This record asks which of 10 films with (110) faces has an ionisation energy of 4.94 eV, to within 0.20 eV. The ionisation energy is calculated for one candidate at a time with RPBE in SIESTA. All structures were relaxed with PBEsol in an earlier step, and were not relaxed again for these calculations.

Values of band gap from earlier calculations are listed for every candidate below.

| candidate | crystal structure | film | band gap (eV) |
|---|---|---|---|
| ScN(110) | rock salt | 6.3 Å | 0.9 |
| BN(110) | zinc blende | 19.1 Å | 2.6 |
| SiO2(110) | – | 9 Å, O at the surface | 3.4 |
| YSc2N3(110) | I4/mmm | 4.6 Å | 0.4 |
| AlN(110) | zinc blende | 9.3 Å | 2.8 |
| BaZnF4(110) | Cmc2_1 | 4.0 Å | 5.7 |
| ScPO4(110) | I4_1/amd | 9.3 Å | 4.2 |
| TiO2(110) | C2/m | 10.7 Å | 2.8 |
| ReMoTe2S2(110) | Imm2 | 10.0 Å | 0.2 |
| ZrHfO4(110) | I4_1/a | 7.1 Å | 3.6 |

For films with (110) faces, earlier results link a larger band gap to a higher ionisation energy in most cases, so candidates were chosen with this in mind.

1. SiO2(110) is calculated first and gives 7.59 eV.
2. Too high. Moving to a smaller band gap, the search takes ScN(110), at 0.9 eV, which returns 2.91 eV.
3. Draw a straight line through the last two results. It reaches the target near a band gap of 2.0 eV. The closest remaining candidate is BN(110) (2.6 eV), and it gives 6.58 eV.

The search ended without a match. On the results gathered and the rule that guided the search, the wanted crystal should have a band gap between 0.9 eV and 2.6 eV, but none of the untried candidates falls in that range. The closest result was that of BN(110), at 6.58 eV.